Candidates from crystals of space group P4/mmm that contain tin with a required elastic constant C11

The question here is which of 8 crystals of space group P4/mmm that contain tin has an elastic constant C11 of 97.32 GPa, within 7.00 GPa. The elastic constant C11 is calculated one candidate at a time with PBEsol in CP2K. The following table lists the formation energy of each candidate, taken from earlier calculations.

```
candidate  formation energy (eV/atom)
AuPd2Sn                       -0.2812
Sn2SN                          0.3057
GeSnTeSe                      -0.2046
CuPd2Sn                       -0.2617
GeSnS2                        -0.3592
AuSn                          -0.0281
Ba2ZrSnO6                     -2.7876
Ba2TaSnO6                     -2.6384
```

Earlier results for crystals of space group P4/mmm that contain tin show that those with a higher formation energy mostly have a lower elastic constant C11. This guides the choice of the next candidate.

1. The first candidate is Ba2ZrSnO6, and its elastic constant C11 comes out as 274.48 GPa.
2. The result lies above the target. We therefore move to a higher formation energy and calculate AuSn (-0.0281 eV/atom), which yields 94.07 GPa.

This crystal therefore meets the requirement, which completes the search.